Volume per atom across crystals of space group P3m1: searching for a target value

To find which of 11 crystals of space group P3m1 has a volume per atom of 16.13 Å³ within 0.80 Å³, I calculated the volume per atom for one candidate at a time with SevenNet-0 in SevenNet 0.13.0.

Here are the candidates with their mean atomic mass, which is known beforehand.

| candidate | mean atomic mass (u) |
|---|---|
| Cd8Te4SeS3 | 99 |
| Zr2HfTi3N6 | 49 |
| Zn3GeO4 | 42 |
| Al2In4Sb5N | 95 |
| HfSi5C6 | 33 |
| Al2GaBSb4 | 78 |
| Al6AsP5 | 33 |
| Ni2SeS | 57 |
| Si3Ge2C | 40 |
| Al3CuAg | 50 |
| Al3As2P | 44 |

Looking at earlier results for crystals of space group P3m1, the ones with a higher mean atomic mass mostly show a larger volume per atom, so the mean atomic mass serves as a guide in the choice. For HfSi5C6, the first one tried, the volume per atom is 11.30 Å³. We are below the target, so I chose Zr2HfTi3N6, which has a higher mean atomic mass (49 u). The calculation gives 10.86 Å³. Contrary to the rule of thumb, Zr2HfTi3N6 ends up further from the target, so other things besides the mean atomic mass matter. To bring the value up, the next candidate needs a higher mean atomic mass. That is Ni2SeS, with 57 u, which gives 16.91 Å³. So this crystal is the one, found after three runs.